Which of 12 crystals that contain bismuth has a minimum direct gap of 0.65 eV, within 0.08 eV? The minimum direct gap was calculated for one candidate at a time with r2SCAN in the unnamed code. The following table lists the formation energy of each candidate, taken from earlier calculations.

| candidate | structure | formation energy (eV/atom) |
|---|---|---|
| YBiO4 | C2/c | -2.209 |
| LiBiO3 | R-3c | -1.309 |
| Sr3BiAs | Pm-3m | -1.081 |
| BaNaHfBiO6 | F-43m | -2.420 |
| Ba2TaBiO6 | Amm2 | -2.647 |
| TlBiTe2 | R-3m | -0.356 |
| LiTiSnBiO6 | R3 | -2.160 |
| Ba2NbBiO6 | Amm2 | -2.601 |
| GaBiO3 | I4/mcm | -1.571 |
| TlBiO3 | Pbcm | -0.684 |
| LaBiTe2O | P4/nmm | -1.724 |
| Ba2TaBiO6 | Pmm2 | -2.643 |

The selection is guided by earlier results for crystals that contain bismuth: in these, a higher formation energy mostly goes with a smaller minimum direct gap.

1. The search begins with GaBiO3, which gives 2.00 eV.
2. As the result exceeds the target, the search moves to a higher formation energy. The next candidate, TlBiO3 (-0.684 eV/atom), yields 0.60 eV.

This is the crystal that was looked for, and the search concludes after two runs.